### Control of the strain along [001] under uniaxial stress to set the mean nearest-neighbour distance of PbO2 (rutile)

Calculations with PBE (GPAW) are used to find the strain along [001] under uniaxial stress that brings the mean nearest-neighbour distance of PbO2 (rutile) to 2.176 Å, within 0.002 Å. Calculations are available only at the following settings: -3, -2, -1 and 0 %.

The search starts at 0 %, giving 2.197 Å. It is known that stretching a crystal usually moves its atoms apart. As the value so far is too high, the search moves to -1 %, which gives 2.188 Å. Taking the last two results as linear gives about -2.3 % for the target. The nearest available setting is -2 %, with 2.179 Å. The last step moved toward the target but not far enough. The next run, at -3 %, gives 2.171 Å. The search terminates with no qualifying setting. Between the neighbouring settings -3 % and -2 % the result crosses the target of 2.176 Å, but both values miss it by more than the tolerance. -2 % comes closest with 2.179 Å, and linear interpolation locates the target at roughly -2.4 %.